The question is at which pressure the band gap of C (diamond) reaches 4.161 eV, within 0.005 eV. Calculations with PBEsol in GPAW answer it. Runs can be carried out at 0, 5, 10, 15 and 20 GPa and at no other settings.

At 10 GPa, the first run gives 4.184 eV. The result is above the target. A single run gives no direction. So a second run follows at 15 GPa, and it gives 4.208 eV. The last two runs define a straight line. That line meets the target at about 5.2 GPa. The next run is at the nearest available setting, 5 GPa, and gives 4.160 eV. This is within the tolerance of the target. The search stops here.

All runs from this section appear in the table below. They are given in the order in which they were made.

| pressure (GPa) | band gap (eV) |
|---|---|
| 10 | 4.184 |
| 15 | 4.208 |
| 5 | 4.160 |